# Ionisation energy of films that contain oxygen: selection of a candidate

The ionisation energy of 13 films that contain oxygen is calculated one candidate after another with PBE+D3 in SIESTA 5.4.2, until one is within 0.100 eV of 5.402 eV.

From earlier calculations, the mean nearest-neighbour distance of each candidate is known. The values are given in the following table.

```json
[
  {"candidate": "GeO2(0001)", "crystal structure": "P3_221", "film": "7.6 Å", "mean nearest-neighbour distance (Å)": 1.7936},
  {"candidate": "CdSO4(100)", "crystal structure": "Pmn2_1", "film": "6.6 Å", "mean nearest-neighbour distance (Å)": 1.6345},
  {"candidate": "CdO(110)", "crystal structure": "zinc blende", "film": "3.6 Å", "mean nearest-neighbour distance (Å)": 2.1181},
  {"candidate": "ZnO(10-10)", "crystal structure": "wurtzite", "film": "5.6 Å", "mean nearest-neighbour distance (Å)": 1.9096},
  {"candidate": "Zn5Se3O2(110)", "crystal structure": "–", "film": "10 Å, O at the surface", "mean nearest-neighbour distance (Å)": 2.1982},
  {"candidate": "ZnSnO3(100)", "crystal structure": "C2/m", "film": "12.6 Å", "mean nearest-neighbour distance (Å)": 1.9868},
  {"candidate": "LaSbO4(001)", "crystal structure": "Pbcn", "film": "7.7 Å", "mean nearest-neighbour distance (Å)": 2.0562},
  {"candidate": "MgO(001)", "crystal structure": "rock salt", "film": "8.4 Å", "mean nearest-neighbour distance (Å)": 2.1150},
  {"candidate": "SnO2(100)", "crystal structure": "–", "film": "11 Å, O at the surface", "mean nearest-neighbour distance (Å)": 2.0802},
  {"candidate": "SnSiO4(010)", "crystal structure": "Cmmm", "film": "6.4 Å", "mean nearest-neighbour distance (Å)": 1.8746},
  {"candidate": "SiGeO4(100)", "crystal structure": "Cmmm", "film": "9.2 Å", "mean nearest-neighbour distance (Å)": 1.7927},
  {"candidate": "In2O3(0001)", "crystal structure": "R-3c", "film": "9.7 Å", "mean nearest-neighbour distance (Å)": 2.1189},
  {"candidate": "SiO2(0001)", "crystal structure": "P3_121", "film": "9.1 Å", "mean nearest-neighbour distance (Å)": 1.6122}
]
```

The choice was guided by earlier results for films that contain oxygen, in which a larger mean nearest-neighbour distance mostly comes with a lower ionisation energy.

The first calculation is for SiO2(0001) and gives 8.431 eV. Since the value is too high, the next candidate should have a larger mean nearest-neighbour distance. Zn5Se3O2(110) (2.1982 Å) is chosen and gives 5.007 eV. A straight line through the last two results puts the target at a mean nearest-neighbour distance of about 2.1306 Å. Of the candidates left, In2O3(0001) comes nearest, with 2.1189 Å, and it gives 6.673 eV. Based on the results and the rule used to guide the search, the crystal sought should have a mean nearest-neighbour distance between 2.1189 Å and 2.1982 Å. None of the remaining candidates falls within these limits, so the search was stopped. The nearest value came from Zn5Se3O2(110) (5.007 eV).